Finding the biaxial strain in the (001) plane that gives Fe2Ni3Pt3 (P4mm) a chosen volume per atom

For Fe2Ni3Pt3 (P4mm), we look for the biaxial strain in the (001) plane that gives a volume per atom of 12.488 Å³, to within 0.020 Å³. Each run is a PBEsol calculation in VASP. Only the settings -2, -1, 0, +1 and +2 % are open to calculation, and no values in between can be tried.

The first run, at +1 %, gives 12.661 Å³. So far the value is too high. Physics gives a clear hint here: stretching a crystal usually gives it more volume. Following that hint, we move to 0 % and obtain 12.572 Å³. The last two points, joined by a straight line, reach the target at about -0.9 %. At -1 %, the nearest setting, the result is 12.479 Å³. We have our answer: -1 %, giving 12.479 Å³. It took three runs to get there.